We sought, among 11 crystals that contain oxygen, a crystal with a minimum direct gap of 1.14 eV to within 0.20 eV. Candidates were calculated one after another with r2SCAN+rVV10 using the unnamed code.

As a starting point, the table below lists the formation energy of each candidate as obtained in earlier calculations.

| candidate | formation energy (eV/atom) |
|---|---|
| Cu2O (Fd-3m) | -0.207 |
| ZrAl2PbO6 (R32) | -2.861 |
| MgSn3O4 (Amm2) | -1.693 |
| ScPO4 (I4_1/amd) | -3.231 |
| SrZrAl2O6 (R32) | -3.365 |
| CO2 (R-3c) | -1.401 |
| BaZrAl2O6 (R32) | -3.231 |
| LuPO4 (I4_1/amd) | -3.324 |
| ZnSn3O4 (Amm2) | -1.367 |
| InPO4 (I4_1/amd) | -2.276 |
| CaZrAl2O6 (R32) | -3.424 |

Earlier results for crystals that contain oxygen show that those with a higher formation energy mostly have a smaller minimum direct gap. This trend was used to guide the choice among the candidates.

The first candidate, ScPO4, gives a minimum direct gap of 5.49 eV. The value lies above the target. The next candidate, Cu2O, has a higher formation energy of -0.207 eV/atom and gives 1.25 eV. The result lies within the tolerance, and this crystal is therefore the one sought.